Sought: a crystal among 10 crystals of three elements whose volume per atom is 11.324 Å³, within 0.800 Å³. The volume per atom is obtained with PBE in GPAW 26.7.0, for one candidate at a time. For all candidates, the mean atomic mass is known beforehand. The values are listed below.

```
candidate                   mean atomic mass (u)
GeSnTe2 (R3m)                                112
TaSi3C4 (P-43m)                               39
BaSr3S4 (Pm-3m)                               66
RbHgBr3 (cubic perovskite)                   105
CsKF2 (R-3m)                                  53
TiNi2Ge (Pmmn)                                59
ReWO6 (P4/mmm)                                58
SiGeO4 (Pnc2)                                 27
NbCoPb (half-Heusler)                        120
AuSbS2 (R-3m)                                 96
```

Earlier results for crystals of three elements show that those with a higher mean atomic mass mostly have a larger volume per atom. This was used to guide the choice of candidates. The search begins with ReWO6, which gives 13.710 Å³. A crystal with a lower mean atomic mass is required, as the last value is too high. CsKF2, whose mean atomic mass is 53 u, yields 24.027 Å³. The result for CsKF2 does not follow the rule of thumb and lies further from the target. Other factors besides the mean atomic mass evidently play a part. The search continues. With the result too high, SiGeO4 is taken next, as its mean atomic mass of 27 u is lower. It gives 8.754 Å³. The straight line through the two latest results indicates a mean atomic mass of about 31 u. Among those left, TaSi3C4, at 39 u, is nearest. It yields 11.591 Å³. The target 11.324 Å³ is thereby met, so this crystal was taken as the one looked for.